### On the biaxial strain in the (110) plane at which ZrGeO4 (I-4m2) attains a set density

The biaxial strain in the (110) plane is to be found at which ZrGeO4 (I-4m2) has a density of 5.151 g/cm³, within 0.009 g/cm³. Calculations are done with PBEsol in GPAW. The available settings are limited to -1.5, 0, +1.5 and +3 %.

At 0 %, the first result is 5.082 g/cm³.

So far the result is too low. It is known that stretching a crystal usually lowers its density. The next setting was therefore −1.5 %, which gave 5.147 g/cm³.

With this, the target of 5.151 g/cm³ is matched within the tolerance. The search ends here.